The question is at which biaxial strain in the (001) plane the strain normal to the plane of GaCuTe2 (I-42d) reaches −0.9 %, within 0.2 %. Calculations with r2SCAN+D3(BJ)-ATM in the unnamed code provide the answer. Calculations are available only at -1.6, -0.8, +0.8 and +1.6 %, so the search is confined to these settings.

The value obtained at −1.6 %, the starting point, is 1.8 %.

It is known that a crystal that is stretched in a plane usually gets thinner across it. As the result so far was too high, the search continued with +0.8 %, yielding −0.9 %.

The result of −0.9 % at +0.8 % lies within the tolerance, and the search ends after two runs.